**The biaxial strain in the (001) plane at which Sr2ZrSnO6 (C2/m) reaches a given band gap**

The runs below search for the biaxial strain in the (001) plane that gives Sr2ZrSnO6 (C2/m) a band gap of 3.68 eV, allowing 0.01 eV either way. They were done with PBE in CP2K. The settings covered by the runs are -0.75, 0, +0.75 and +1.5 %. No other settings can be checked with this data.

The search starts at 0 %, where the result is 3.64 eV.

Too low so far. A second point is needed to find the direction, and the run at -0.75 % gives 3.71 eV. The search ends without a match. Of the available settings, -0.75 % and 0 % are neighbours, and their results fall on either side of 3.68 eV. Neither lies within the tolerance. The nearer one is -0.75 %, at 3.71 eV. Interpolating linearly between them gives about -0.43 % for the target.